Finding the biaxial strain in the (001) plane that gives Au8SO3 (P-42m) a wanted band gap

The question is which biaxial strain in the (001) plane gives Au8SO3 (P-42m) a band gap of 0.39 eV, allowing a deviation of 0.01 eV. I answer it with Quantum ESPRESSO, at the PBEsol level. For this question I am restricted to runs at -1.6, -0.8, 0, +0.8 and +1.6 %.

The first run, at +0.8 %, gives 0.42 eV.

Too high. To find the direction I need a second point, and at -0.8 % I obtain 0.36 eV.

From the last two runs, a straight line points to about 0.00 %. At 0 %, the nearest available setting, the result is 0.39 eV.

This is within the tolerance, so I stop here.

Below, in order of execution, are all the runs covered in this entry.

```
strain (%)	band gap (eV)
0.8	0.42
-0.8	0.36
0	0.39
```